# A crystal with a given mean nearest-neighbour distance among crystals of space group P4mm

Among 8 crystals of space group P4mm, we look for one with a mean nearest-neighbour distance of 2.110 Å, to within 0.004 Å. Candidates are calculated one after another with HSE06 in VASP. The following table gives the known mean atomic mass for every candidate.

```
candidate  mean atomic mass (u)
LiNbO3                       30
AgNbO3                       50
CsNbO3                       55
RbNbO3                       45
KNbO3                        36
SrNbNO2                      45
BaTiSe3                      84
NaNbO3                       33
```

Earlier results hold a useful trend for crystals of space group P4mm. Their mean nearest-neighbour distances mostly rise with their mean atomic masses, so a higher mean atomic mass points to a larger mean nearest-neighbour distance, and this guides the choice.

Starting with LiNbO3, the mean nearest-neighbour distance comes out as 1.910 Å. The result is too low. With a higher mean atomic mass of 45 u, RbNbO3 is next and gives 2.082 Å. Below the target: the next choice is AgNbO3, with a higher mean atomic mass of 50 u, giving 2.057 Å. The step to AgNbO3 went the wrong way, contrary to the rule of thumb. The mean atomic mass is only part of the picture. Since the result lies below the target, the next candidate has a higher mean atomic mass. It is CsNbO3, at 55 u, and it gives 2.108 Å. Its value matches the target of 2.110 Å within the tolerance, so this is the crystal we were looking for.